This search asks which of 8 crystals that contain antimony reaches a maximum zone-centre phonon frequency without LO shift of 563.98 cm⁻¹, within 10.00 cm⁻¹. We use LDA in SIESTA 5.4.2 and calculate one candidate at a time.

For each candidate, the mean nearest-neighbour distance is known from previous calculations. These values are collected here.

\begin{tabular}{lr}
\hline
candidate & mean nearest-neighbour distance (Å) \\
\hline
ScGaSb2 (P3m1) & 2.68 \\
GaSbAs2 (P3m1) & 2.53 \\
AlBSb2 (R3m) & 2.38 \\
GaSb (zinc blende) & 2.63 \\
BSbO4 (I4\_1/amd) & 1.58 \\
GaBSb2 (C2/m) & 2.60 \\
InAlSb2 (P3m1) & 2.69 \\
KCdSb (P4/nmm) & 3.10 \\
\hline
\end{tabular}

Earlier results for crystals that contain antimony show that those with a larger mean nearest-neighbour distance mostly have a lower maximum zone-centre phonon frequency without LO shift. We used this to guide our choice of candidates.

1. Our first choice is GaSbAs2, with a calculated maximum zone-centre phonon frequency without LO shift of 275.93 cm⁻¹.
2. Since we are below the target, we look for a smaller mean nearest-neighbour distance. For AlBSb2 it is 2.38 Å, and the result is 561.46 cm⁻¹.

This crystal is therefore the one we set out to find, with 563.98 cm⁻¹ as the target, and no further candidates needed checking.